**Biaxial strain in the (001) plane as a handle on the in-plane stress of Rb2Pd3Se4 (Fddd)**

We look for the biaxial strain in the (001) plane that gives Rb2Pd3Se4 (Fddd) an in-plane stress of 0.850 GPa, within 0.090 GPa, using PBEsol calculations in VASP. The settings that can be run are -1.5, -0.75, +0.75 and +1.5 %, and nothing in between.

The first run, at -0.75 %, gives -0.458 GPa. So far the result is too low, and it is known that more stretching needs more tensile stress. The search therefore continues with +1.5 % and obtains 0.887 GPa.

This result lies within the tolerance, and the search ends here. Exactly 0.850 GPa corresponds, by interpolation between the runs, to about +1.438 %.